Locating the thickness of a film with (010) faces at which Ga3AlAs4 (Cm) reaches a set ionisation energy

The aim is to find the thickness of a film with (010) faces at which Ga3AlAs4 (Cm) has an ionisation energy of 5.72 eV, to within 0.02 eV. Calculations use HSE06@PBE in GPAW. Structures used here come from earlier relaxations with PBE. Only the settings 4.1, 6.1, 8.2 and 10.2 Å can be computed, and the search is restricted to them.

The search begins at 10.2 Å, which gives 5.40 eV. Run one was made at the edge of the available settings. Its value was too low, which leaves settings on one side only. Setting 8.2 Å comes next and gives 5.44 eV. The value moved toward the target without reaching it. At 4.1 Å, further on, the result is 5.73 eV. The result is close enough to 5.72 eV, and no further runs are needed.